Finding the biaxial strain in its plane at which ZrCl (single layer) reaches a target minimum optical phonon frequency

At which biaxial strain in its plane does the minimum optical phonon frequency of ZrCl (single layer) reach 86 cm⁻¹, within 1 cm⁻¹? We answer this with r2SCAN calculations in VASP. In this exercise, calculations are limited to -0.8, 0, +0.8 and +1.6 %.

Our first run is at 0 %. The result is 89 cm⁻¹. This value is above the target. With only one point, the direction is not yet clear, so we try +0.8 % next and get 94 cm⁻¹. A straight line through the last two runs reaches the target at about -0.48 %. The nearest available setting is -0.8 %, which gives 85 cm⁻¹. We are within the tolerance now, so the search stops here after three runs.

Here are all of these runs together, in the order we carried them out.

| strain (%) | min. optical phonon at Γ (cm⁻¹) |
|---|---|
| 0 | 89 |
| 0.8 | 94 |
| -0.8 | 85 |